We screen 9 crystals that contain oxygen for a volume per atom of 17.047 Å³, with a tolerance of 0.200 Å³. Each calculation uses PBE in CP2K 2026.2 and treats a single candidate.

The mean atomic mass is already known for every candidate, as listed below.

```
candidate   structure  mean atomic mass (u)
WSn3O8             P2                  55.7
Na2ZrAlBO6        R3m                  24.6
Si3TeO8            C2                  28.3
Ba2NbAlO6      P4/mmm                  49.1
MgZn4O5           I-4                  36.6
SrCaSn2O6       Fm-3m                  46.1
Nb2B2SO7           Cm                  29.3
RbKSn2O3         R-3m                  58.6
ZrHfS2O2         Cmmm                  61.0
```

Previous results on crystals that contain oxygen indicate that the volume per atom is mostly larger where the mean atomic mass is higher. The search relies on this trend.

We start with WSn3O8, which gives 13.453 Å³. Since the value is below the target, we try ZrHfS2O2, with a higher mean atomic mass of 61.0 u. This gives 17.158 Å³. This lies within the tolerance, so this crystal is the one looked for.